## Crystals that contain bromine: screening by formation energy

This entry searches 12 crystals that contain bromine for a formation energy of -0.22 eV/atom, allowing a deviation of 0.05 eV/atom. Each candidate is calculated separately with PBE+D3 in CP2K.

The table below gives, for each candidate, the volume per atom obtained in earlier calculations.

```
candidate,structure,volume per atom (Å³)
Cs2GeSnBr3Cl3,Pmmm,34.87
Cs2GeSnBr6,P4/mmm,37.27
MgZnBr4,Cmmm,26.71
LiH2BrO,Cmcm,12.42
Ag2IBr,Imma,26.35
Cu2SeBr,R3m,21.58
NaAgBr2,R-3m,25.39
CdHgBr4,P-4m2,33.65
Ag2IBr,P4/mmm,26.17
ZnSnBr6,R3,29.93
Cs2Pb2IBr2Cl3,Fmmm,41.08
Rb2SnBr6,Fm-3m,35.49
```

The selection is guided by a trend found earlier for crystals that contain bromine: those with a larger volume per atom tend to have a lower formation energy.

Cs2Pb2IBr2Cl3 is calculated first and gives -1.61 eV/atom. The value lies below the target. The search therefore turns to Cu2SeBr, whose volume per atom of 21.58 Å³ is smaller, and obtains -0.23 eV/atom. The search thus ends with this crystal, whose value matches the target of -0.22 eV/atom within the tolerance.